The question is which biaxial strain in the (001) plane brings the band gap of BN (zinc blende) to 5.842 eV, within 0.030 eV. Each run uses HSE06@PBE in GPAW 26.7.0. Structures were relaxed beforehand with PBEsol. Runs can be made at -4.5, -3, -1.5 and 0 % and at no other settings.

Starting at -4.5 % gives 5.296 eV. The first run used the extreme setting and gave a value that is too low, so only settings on one side remain. The next is -1.5 %, which gives 5.667 eV. The last two runs, joined by a straight line, point to about -0.1 %. 0 % is the closest available and gives 5.857 eV. That meets the target of 5.842 eV within tolerance. The search stops here, after three runs.